Among 15 crystals of space group C2/m, a crystal with a volume per atom of 26.5 Å³ within 0.7 Å³ is sought. The volume per atom is calculated for one candidate at a time, with LDA in CP2K.

The mean atomic mass is already known for each candidate and is listed below.

| candidate | mean atomic mass (u) |
|---|---|
| ZrTi2N3 | 38 |
| ZnSe3N | 63 |
| ZrTiMo2C4 | 47 |
| Mg5ZnSe6 | 55 |
| InS | 73 |
| HgSe3N | 90 |
| ZrTiO4 | 34 |
| Y2ScAlN4 | 38 |
| Ga2Sb2Te3Se3 | 100 |
| AlI | 77 |
| In3Ag5O4 | 79 |
| Na3InCo2O6 | 33 |
| CrFeB8 | 19 |
| MgCdCl4 | 46 |
| CdSe3N | 73 |

Among crystals of space group C2/m, a higher mean atomic mass has mostly gone with a larger volume per atom in earlier results. The choice of candidate is guided by this.

1. A value of 9.9 Å³ is calculated for the first candidate, Na3InCo2O6.
2. A higher mean atomic mass is sought because the last value is too low. The candidate HgSe3N (90 u) is taken and gives 20.4 Å³.
3. As the last value lies below the target, Ga2Sb2Te3Se3, with a higher mean atomic mass of 100 u, follows. It yields 26.7 Å³.

This is the crystal that was looked for. The search is concluded after three runs.